**LiCl (rock salt): finding the thickness of a film with (110) faces that gives a wanted electron affinity**

The question is which thickness of a film with (110) faces gives LiCl (rock salt) an electron affinity of 1.79 eV, within 0.01 eV. It was answered by calculations with LDA in GPAW 26.7.0. Bear in mind that we can only look at 5.4, 9, 12.6 and 16.1 Å, since those are the settings for which runs can be done here.

At 12.6 Å, the starting point, the result is 1.75 eV. The value is below the target. With only one point the direction is not yet known, so we tried 9 Å next and got 1.79 eV. With 1.79 eV at 9 Å, the target of 1.79 eV is met. In total the search used two runs.